## Finding the right biaxial strain in the (001) plane for a chosen in-plane stress in SnPbTeS (Pmm2)

The goal is an in-plane stress of -1.3 GPa for SnPbTeS (Pmm2), give or take 0.2 GPa. The question is what biaxial strain in the (001) plane gets there. We use PBE calculations in VASP to find out. Runs were possible at a fixed set of settings only. These were -3, -1.5, +1.5 and +3 %.

At +1.5 %, the calculation gives 1.1 GPa.

The current value is too high. Here the physics helps, since more stretching needs more tensile stress. The next setting is therefore -3 %. It gives -2.3 GPa.

Fitting a straight line to the last two runs gives about -1.7 %. So the next run is at -1.5 %. It gives -1.2 GPa.

This is close enough to the target of -1.3 GPa. The search stops after three runs.